## Finding the strain along [1-100] under uniaxial stress that gives C (P6_3/mmc) a target volume per atom

We look for the strain along [1-100] under uniaxial stress at which C (P6_3/mmc) has a volume per atom of 8.75 Å³, within 0.01 Å³, using r2SCAN+rVV10 calculations in VASP. Calculations are available only at the following settings: -0.75, 0, +0.75 and +1.5 %.

We start at 0 % and obtain 8.69 Å³.

The value so far is too low. Since stretching a crystal usually gives it more volume, the next run moves to +1.5 %, which gives 8.82 Å³.

The last two runs, joined by a straight line, point to about +0.69 %. The run at +0.75 %, the nearest setting, gives 8.76 Å³.

This meets the target: at +0.75 % the value is 8.76 Å³, after three runs.